We have 10 indium-doped crystals and want one with a change in volume per atom of 2.228 %, give or take 0.100 %. The change in volume per atom is obtained from PBEsol calculations in VASP, for one candidate after another. The following table collects the distance to the site's neighbours of the candidates, as found in earlier calculations.

| candidate | crystal structure | defect | mean distance to neighbours (Å) |
|---|---|---|---|
| LaAl3Au | I4mm | In-doped, cell of 25 atoms | 2.72 |
| Ti2Ag | I4/mmm | In-doped, cell of 27 atoms | 2.92 |
| Ge2SiN4 | Cc | In-doped, cell of 28 atoms | 2.06 |
| Si4Ge3Sn | P3m1 | In-doped, cell of 32 atoms | 2.52 |
| AlSb | zinc blende | In-doped, cell of 32 atoms | 2.80 |
| ZrZnO3 | R3c | In-doped, cell of 40 atoms | 2.21 |
| ZnCdTe2 | P3m1 | In-doped, cell of 32 atoms | 2.87 |
| Si3SnO8 | C2 | In-doped, cell of 24 atoms | 2.01 |
| LaAu2Si2 | I4/mmm | In-doped, −1% biaxial strain in the (001) plane, cell of 25 atoms | 2.69 |
| V2Pb3O8 | C2 | In-doped, cell of 26 atoms | 2.56 |

For indium-doped crystals, previous results suggest that the change in volume per atom is mostly smaller where the distance to the site's neighbours is larger. The choice is guided by this.

Our first choice is In-doped Si4Ge3Sn. Its change in volume per atom is -0.239 %. The result lies below the target. We therefore move to In-doped ZrZnO3, with a smaller distance to the site's neighbours of 2.21 Å, and obtain 2.254 %. Since the result lies within the tolerance, this is the crystal sought and no further candidates need checking.